# Exercise: matching a density within a set of crystals that contain selenium

Suppose a density of 5.78 g/cm³ is required, within 0.10 g/cm³. Which of 12 crystals that contain selenium provides it? We calculate candidates one at a time, using CP2K 2026.2 with LDA. The mean atomic mass of each candidate is already known and listed below.

| candidate | structure | mean atomic mass (u) |
|---|---|---|
| CaSe | rock salt | 59.5 |
| HgGeTeSe | P4/mmm | 119.9 |
| ZnSn5Se6 | Cmm2 | 94.4 |
| Zn4Te3Se | P-43m | 90.4 |
| GaInSe2 | R3m | 85.6 |
| ZrTeSe | P-6m2 | 99.3 |
| Mg2TeSe | I-42d | 63.8 |
| Zn4SeS3 | Cm | 54.6 |
| Ga2TeSe | P3m1 | 86.5 |
| Mg4Te3Se | P-4m2 | 69.9 |
| Cd3TeSe2 | P3m1 | 103.8 |
| In4Se3S | Cm | 91.0 |

To guide the choice, we use a trend from earlier results for crystals that contain selenium: those with a higher mean atomic mass mostly have a higher density.

For CaSe, the first candidate, the result is 4.02 g/cm³. To bring the value up, the next candidate has a higher mean atomic mass: Ga2TeSe (86.5 u). It returns 5.44 g/cm³. A straight line through the last two results puts the target at a mean atomic mass of about 93.0 u. Of the remaining candidates, ZnSn5Se6 (94.4 u) comes nearest and gives 6.22 g/cm³. By a straight line through the two latest results, the target lies near a mean atomic mass of 89.9 u. Trying Zn4Te3Se (90.4 u) gives 5.79 g/cm³. This is the crystal we were looking for, so the search ends.